## Which value of the pressure gives HfTi2TaSi4 (Pmm2) the wanted mean nearest-neighbour distance

We sought the pressure at which the mean nearest-neighbour distance of HfTi2TaSi4 (Pmm2) reaches 2.594 Å, within 0.002 Å. The mean nearest-neighbour distance was calculated with PBE in VASP. Only 0, 3, 6 and 9 GPa are available as settings for the runs.

A first calculation at 0 GPa yields 2.604 Å.

The current result is too high. Because pressure usually brings the atoms closer together, the search moved to 6 GPa, which gave 2.583 Å.

A straight line through the last two runs reaches the target at about 2.9 GPa. The nearest available setting is 3 GPa, which gives 2.594 Å.

This meets the target within the tolerance. The search required three runs.